The task for ZnTe (wurtzite) is to find the biaxial strain in the (10-10) plane that brings its static permittivity to 10.41, within 0.04, using r2SCAN calculations in the unnamed plane-wave code. We can run at -2.4, -1.2, 0, +1.2 and +2.4 %, with nothing in between.

A first run is made at -1.2 % and gives 10.00. That is too low, and one run does not show which way to move, so a second run goes at -2.4 %. It gives 9.88. From the last two runs, a linear estimate gives roughly +2.9 %. The closest setting that can be run is +2.4 %, and it yields 10.69. Drawing a straight line through the two latest results puts the target at about +0.7 %, so +1.2 % is used as the nearest available setting. Result: 10.40. That is within tolerance, so the search stops here.